We look for the biaxial strain in the (001) plane at which Cs2CuF6 (Fm-3m) has a density of 4.180 g/cm³. A difference of 0.006 g/cm³ is allowed. The runs use PW91 in SIESTA 5.4.2. We can only run the calculation at -4.5, -3, -1.5 and 0 %. No other settings are available.

We begin with 0 % and obtain 4.063 g/cm³. The last run gives a value that is too low. The next setting follows from the fact that stretching a crystal usually lowers its density. It is -3 %, and it gives 4.134 g/cm³.

A linear estimate puts the target at about -4.9 %. We choose the nearest setting, -4.5 %. The run gives 4.180 g/cm³. The value matches 4.180 g/cm³ within the tolerance, and no further run is needed.